**Finding a crystal with a set density among crystals that contain copper**

There are 11 candidates, all crystals that contain copper. The goal is a density of 13.64 g/cm³, with a tolerance of 0.30 g/cm³. Calculations use PET-OMat-S in UPET, one crystal at a time. For every candidate, the mean atomic mass is already known:

```
candidate   structure  mean atomic mass (u)
Mg2AlCuTe4      I-42m                  81.2
TaCu3Te2S2       Cmm2                  86.4
NiCu3Pt2        P-3m1                 106.6
Cu3N        ReO3 type                  51.2
PrAl3Cu          I4mm                  57.1
CsLi2CuS2       P-6m2                  45.7
Co5NiCu2       P4/mmm                  60.1
Ni3Cu3Sn2          Pm                  75.5
TiCoCuPt         P4mm                  91.4
CrAlInCu         P4mm                  64.3
TiAlInCu         P4mm                  63.3
```

Earlier results cover crystals that contain copper. In these, the density is mostly higher where the mean atomic mass is higher. The search uses this as a guide.

Candidate one is Mg2AlCuTe4. Result: 4.33 g/cm³. The value lies below the target. A candidate with a higher mean atomic mass is needed. NiCu3Pt2, at 106.6 u, gives 13.46 g/cm³. This crystal fits the requirement. No further candidates are needed.